At which strain along [1-100] under uniaxial stress does the volume per atom of SnS2 (R-3m) come to 23.186 Å³, within 0.030 Å³? This question is answered here with rev-vdW-DF2 calculations in VASP. Only the settings -2.4, -1.2, 0, +1.2 and +2.4 % were available for the runs.

The first run, at +1.2 %, gives 23.531 Å³.

Physics gives a clear hint here: stretching a crystal usually gives it more volume. With the value too high, the next setting to try was 0 %, and it produced 23.395 Å³.

The last two runs give a straight line that meets the target at roughly -1.8 %, and the run at the closest available setting, -2.4 %, gives 23.138 Å³.

Since the results at -2.4 % and 0 % lie on either side of the target, the next step is -1.2 %, which lies between them and gives 23.269 Å³.

Neither -2.4 % nor -1.2 % meets the tolerance, although the target of 23.186 Å³ lies between their results and the two settings are neighbours. The closest result is 23.138 Å³, from -2.4 %. Drawing a straight line between both results gives about -2.0 % for the target.